Search for a target substitution energy among boron-doped crystals

The aim is a crystal among 9 boron-doped crystals whose substitution energy is 2.44 eV, within 0.20 eV. The substitution energy is obtained with r2SCAN in GPAW 26.7.0 for one candidate after another. Below is the distance to the site's neighbours of each candidate, taken from earlier calculations.

```
candidate  crystal structure                     defect  mean distance to neighbours (Å)
Ge2SiN4                  R3m  B-doped, cell of 28 atoms                           1.7312
SiGe2                     Pm  B-doped, cell of 24 atoms                           2.1170
GeC                rock salt  B-doped, cell of 32 atoms                           2.2262
C                       Ia-3  B-doped, cell of 32 atoms                           1.6307
HfSiC2                   R3m  B-doped, cell of 28 atoms                           1.8359
SiGe5                   P3m1  B-doped, cell of 36 atoms                           2.1510
Si4GeC3                P-43m  B-doped, cell of 32 atoms                           1.9200
SiC                 wurtzite  B-doped, cell of 36 atoms                           1.9403
Si5Ge6Sn                  Pm  B-doped, cell of 24 atoms                           2.1648
```

The choice among boron-doped crystals is guided by earlier results. Within boron-doped crystals, a larger distance to the site's neighbours mostly comes with a lower substitution energy. The first candidate is B-doped Ge2SiN4, with a substitution energy of 3.98 eV. With the value too high, the next candidate is B-doped SiC, with a larger distance to the site's neighbours (1.9403 Å). It yields 2.51 eV. This crystal meets the target of 2.44 eV, so the search stops here.